To find a crystal with a minimum direct gap of 4.1 eV (within 0.1 eV) among 8 films with (10-10) faces, I ran HSE06 calculations in the unnamed plane-wave code, one candidate after another.

For each candidate, the mean nearest-neighbour distance is known from earlier work, and I've listed it below.

| candidate | crystal structure | film | mean nearest-neighbour distance (Å) |
|---|---|---|---|
| AlCuO2(10-10) | P6_3/mmc | 7.4 Å | 1.849 |
| CsIBr2(10-10) | R-3m | 7.4 Å | 2.940 |
| K2Ge2Pb2O7(10-10) | P-3 | 15.0 Å | 1.963 |
| ZrGe2O6(10-10) | P-31m | 12.7 Å | 1.856 |
| Mg3N2(10-10) | P6_3/mmc | 9.0 Å | 2.040 |
| In2S3(10-10) | R-3c | 7.6 Å | 2.467 |
| SrNiO3(10-10) | P6_3mc | 4.6 Å | 1.982 |
| AlAgO2(10-10) | P6_3/mmc | 5.0 Å | 1.895 |

Within films with (10-10) faces, earlier results point to a smaller minimum direct gap for those with a larger mean nearest-neighbour distance in most cases, so I used that as a guide. The first candidate was K2Ge2Pb2O7(10-10), with a minimum direct gap of 3.8 eV. Too low, so I moved to a crystal with a smaller mean nearest-neighbour distance, namely ZrGe2O6(10-10) (1.856 Å), which gave 4.7 eV. Drawing a straight line through the two latest results gives about 1.927 Å for the mean nearest-neighbour distance. AlAgO2(10-10), at 1.895 Å, is the nearest of the remaining crystals, and its result was 4.1 eV. So this is the crystal in question, and the search ended after three runs.